Tuning the band gap of Cs2GeSnBr6 (P4/m) by biaxial strain in the (100) plane

Calculations with LDA in VASP are used to determine the biaxial strain in the (100) plane at which Cs2GeSnBr6 (P4/m) has a band gap of 0.241 eV, within 0.004 eV. The crystal structures were relaxed beforehand with PBEsol. Runs can be carried out at 0, +0.8, +1.6 and +2.4 %, and at no other settings.

For the first run, at 0 %, the value obtained is 0.216 eV.

Because the opening run at the extreme end of the range already produced a value below the target, the search could move in one direction only. At +1.6 % the result was 0.273 eV.

According to a linear estimate from the last two runs, the target lies at about +0.70 %. A run at the nearest available setting, +0.8 %, gives 0.240 eV.

The result is close enough to the target value of 0.241 eV, so the search ends after three runs.